### Screening point defects in crystals that contain carbon for a target defect formation energy

Target: a defect formation energy of 5.02 eV within 0.20 eV, among 11 point defects in crystals that contain carbon. Each candidate is calculated in turn with PBE in VASP.

Each candidate's outward shift of the neighbours is already known from earlier calculations:

| candidate | crystal structure | defect | mean outward shift of neighbours (Å) |
|---|---|---|---|
| ZrWBC | R3m | W-on-Zr antisite, cell of 28 atoms | -0.066 |
| BaHfCCl | R3m | Cl vacancy, cell of 27 atoms | -0.039 |
| Si2GeC | R3m | Si-on-Ge antisite, cell of 28 atoms | -0.038 |
| W2MoC3 | P-6m2 | C vacancy (next to 3 Mo and 3 W), cell of 23 atoms | 0.015 |
| Si2GeSnC2 | P3m1 | Sn vacancy, cell of 23 atoms | 0.044 |
| TiTaNbC3 | P3m1 | Ti-on-Nb antisite, cell of 24 atoms | -0.021 |
| HfC | P6_3mc | Hf vacancy (site 1 of 2), cell of 31 atoms | 0.158 |
| Hf4Al2CN | P-3m1 | C vacancy, cell of 31 atoms | 0.062 |
| Ta3CN2 | P-6m2 | N vacancy, cell of 23 atoms | 0.021 |
| ZrHfCN | R3m | Zr vacancy, cell of 27 atoms | 0.110 |
| HfTa2NbC4 | Cmmm | Hf vacancy, cell of 31 atoms | 0.024 |

Previous results for point defects in crystals that contain carbon mostly pair a larger outward shift of the neighbours with a higher defect formation energy, and candidates are chosen accordingly. Starting with the C vacancy in W2MoC3: defect formation energy 2.60 eV. Since the result falls short, the next pick has a larger outward shift of the neighbours: the C vacancy in Hf4Al2CN at 0.062 Å, yielding 3.12 eV. Below the target, so a larger outward shift of the neighbours is tried next. The Zr vacancy in ZrHfCN, at 0.110 Å, gives 5.12 eV. Close enough to 5.02 eV, so this is the crystal sought.